To find which of 14 films that contain carbon had an electron affinity of 3.91 eV (tolerance 0.10 eV), I calculated the electron affinity candidate by candidate using VASP with r2SCAN. Before these runs, the structures had already been relaxed with PBEsol. Earlier calculations had given the band gap for every candidate, listed below.

```
candidate       crystal structure             film  band gap (eV)
TiSiC2(11-20)                P3m1            4.9 Å            0.6
Al2CS(11-20)                  R3m            6.9 Å            1.4
Li2CO3(001)                  C2/c           11.2 Å            5.8
LaLuCO(11-20)                 R3m            7.1 Å            0.9
Si5C(100)                   I-4m2  7.1 Å, H-capped            0.3
Si4C(100)                   I-4m2            3.5 Å            0.2
Si4GeC(11-20)                P3m1            3.6 Å            0.7
NaC(110)                 I4_1/acd           11.8 Å            3.5
Y2MgC2(11-20)               P-6m2            7.5 Å            0.2
Rb4PdPtC4(010)               C2/m            8.0 Å            0.9
Si3SnC4(11-20)               P3m1            8.0 Å            0.7
SnGeSiC(11-20)               P3m1            7.4 Å            0.5
LiC(010)                     Immm            7.2 Å            3.0
Cs2PtC2(11-20)              P-3m1           11.2 Å            1.2
```

In earlier results for films that contain carbon, the electron affinity was mostly smaller when the band gap was larger, which I used to pick the next candidate.

The first candidate was Rb4PdPtC4(010), and its electron affinity came out as 1.60 eV. The result was below the target, so the next candidate needed a smaller band gap. I chose Si4C(100) (0.2 eV), which gave 4.40 eV. The last two points, on a straight line, pointed to a band gap of about 0.3 eV. Among the remaining crystals, Si5C(100) with 0.3 eV was closest. It gave 3.89 eV. With this crystal inside the tolerance, the search was complete after three runs.